# Selecting from crystals that contain tin by maximum zone-centre phonon frequency without LO shift

The task: find one of 12 crystals that contain tin whose maximum zone-centre phonon frequency without LO shift is 768 cm⁻¹, within 20 cm⁻¹. We calculate candidates one by one with PET-MAD-S 1.6+D3(BJ) in UPET 0.3.1.

Here is the mean nearest-neighbour distance of each candidate, as known from earlier calculations.

```
candidate   structure  mean nearest-neighbour distance (Å)
MoSnS4            I-4                               2.2770
PtSnSe2S2          Pm                               2.4741
SnPbP2            R3m                               2.5576
Sn3N4            P31c                               2.0281
HfSnSe2S2       P-3m1                               2.6183
Si2Ge2SnC        P3m1                               2.1783
ZrPtSn2Se8       P2/m                               2.6062
PtSnS4           C2/m                               2.4246
SnPI               Cm                               2.6956
Si2SnO6          C222                               1.6436
SnPbSbP           R3m                               2.6421
RuSn2          rutile                               2.5892
```

Earlier data on crystals that contain tin show a trend. Those with a larger mean nearest-neighbour distance mostly have a lower maximum zone-centre phonon frequency without LO shift. We let this trend guide the search.

First we calculate SnPbSbP. We get 360 cm⁻¹. We need a higher value, so we move to a smaller mean nearest-neighbour distance. MoSnS4 has 2.2770 Å and gives 426 cm⁻¹. Too low. Sn3N4 has a smaller mean nearest-neighbour distance, 2.0281 Å. Its result is 758 cm⁻¹. So this crystal is the one we want. The search ends.